Calculations with PBEsol+D3, run in SIESTA 5.4.2, were used to find the biaxial strain in the (111) plane that brings the mean nearest-neighbour distance of CuI (zinc blende) to 2.539 Å, allowing a deviation of 0.001 Å. For this question the available runs cover -2.25, -1.5, -0.75 and 0 % only.

The opening run is made at 0 % and comes out at 2.548 Å. So far the result is too high. It is known that stretching a crystal usually moves its atoms apart, so -1.5 % is the natural next step, and it gives 2.532 Å. A linear estimate from the last two results puts the target near -0.84 %, so the next run is at -0.75 %, the closest setting available, and gives 2.540 Å. The result lies within the allowed deviation from the target, so the search ends after three runs.